**Pressure as a control on the lattice parameter a of PbBi5 (P-62m)**

This exercise finds the pressure giving PbBi5 (P-62m) a lattice parameter a of 6.01 Å, within 0.01 Å. All runs are MACE-MPA-0 calculations in MACE. The choice of settings is limited to 0, 1.5, 3, 4.5 and 6 GPa.

A first run at 0 GPa returns 6.15 Å. So far the result is too high. We know that pressure usually shortens the lattice parameters. This points to 1.5 GPa as the next setting, which gives 6.09 Å.

The linear estimate from the last two runs is about 3.5 GPa. We use the closest setting, 3 GPa, and get 6.04 Å. Fitting a straight line to the last two results puts the target near 3.9 GPa. The run at 4.5 GPa, the nearest setting, gives 5.99 Å. The settings 3 GPa and 4.5 GPa are neighbours, and the target of 6.01 Å lies between their results. Neither result is within the tolerance. The closest is 4.5 GPa, with 5.99 Å. A straight line between the two results reaches the target at about 3.9 GPa.